Which biaxial strain in the (001) plane gives TaSiSnC (Pmm2) a density of states near the Fermi level of 0.541 states/eV per atom, to within 0.004 states/eV per atom? This is determined by calculations with PBE in VASP. The crystal structures had been relaxed beforehand with PBEsol. The choice of setting is restricted to -2.4, -1.6, -0.8 and 0 %.

The first run, at -1.6 %, gives 0.480 states/eV per atom. Too low. To find the direction, a second run follows at -0.8 %, giving 0.510 states/eV per atom. The last two results, joined by a straight line, reach the target at about +0.03 %. At 0 %, the nearest available setting, the result is 0.540 states/eV per atom. That meets the target of 0.541 states/eV per atom. Search complete.

For reference, the runs described so far, in the order they were made:

```
strain (%)  DOS within 0.2 eV of the Fermi level (states/eV per atom)
-1.6                                                            0.480
-0.8                                                            0.510
0                                                               0.540
```